### Minimum optical phonon frequency of MoS2 (R3m) as a function of pressure

We search for the pressure that brings the minimum optical phonon frequency of MoS2 (R3m) to 273.7 cm⁻¹ within 1.0 cm⁻¹, using PET-MAD-S 1.6+D3(BJ) in UPET. The setup permits calculations at 0, 2, 4 and 6 GPa and at no other settings.

At 0 GPa, the first run yields 261.5 cm⁻¹. The search opens at the extreme end of the range, and the result there is too low. That leaves settings on one side only. We run 2 GPa next and obtain 266.9 cm⁻¹.

The linear estimate from the last two runs puts the target near 4.5 GPa. We run the closest setting, 4 GPa, and get 274.3 cm⁻¹. The result lies within the tolerance, which ends the search after three runs.